To find out which share of N replaced by C gives Ta3NbN4O4 (Cm) a lattice parameter a of 13.03 Å, within 0.01 Å, we carry out a series of PBEsol calculations in the unnamed code. Calculations are available only at the following settings: 0, 8.33, 12.5 and 25 %.

The search opens with a run at 8.33 %, which gives 13.09 Å. This is too high, and from one run alone we cannot tell which way to go. A second run at 25 % gives 13.24 Å. A straight line through the last two runs reaches the target at about 1.7 %. The nearest available setting is 0 %, which gives 13.03 Å. That is close enough to the target of 13.03 Å, and the search stops.